**Screening crystals of three elements for a target effective electron mass**

Target: an effective electron mass of 0.189 mₑ, within 0.030 mₑ, among 12 crystals of three elements. Each candidate is calculated in turn with r2SCAN in GPAW.

Earlier calculations give the band gap of each candidate, listed below.

| candidate | structure | band gap (eV) |
|---|---|---|
| HfSnC2 | P-4m2 | 0.961 |
| K2GeF6 | Fm-3m | 7.260 |
| Na2CO3 | C2/m | 4.842 |
| YNbO4 | P2/c | 3.874 |
| TlBiSe2 | R-3m | 0.401 |
| HfSi3O8 | P3m1 | 5.083 |
| SrMoS4 | I4_1/a | 0.988 |
| SiGe3O8 | C2/m | 3.070 |
| NaLi3I4 | Pm-3m | 4.832 |
| ZrSO | half-Heusler | 1.527 |
| LuYO3 | R-3c | 3.692 |
| ScGaO3 | R32 | 4.541 |

The choice is guided by earlier results for crystals of three elements: where the band gap is larger, the effective electron mass is mostly larger as well.

We start with TlBiSe2, which gives 0.129 mₑ. This is too low, so a crystal with a larger band gap is next: SrMoS4, at 0.988 eV. It gives 0.908 mₑ. A straight line through the last two points meets the target at a band gap of about 0.446 eV, so HfSnC2 (0.961 eV) is next. It gives 0.314 mₑ. No untried candidate has a band gap between 0.401 eV and 0.961 eV, the interval that the results and the search rule give for a target of 0.189 mₑ. The search therefore stops here. The nearest value was 0.129 mₑ, for TlBiSe2.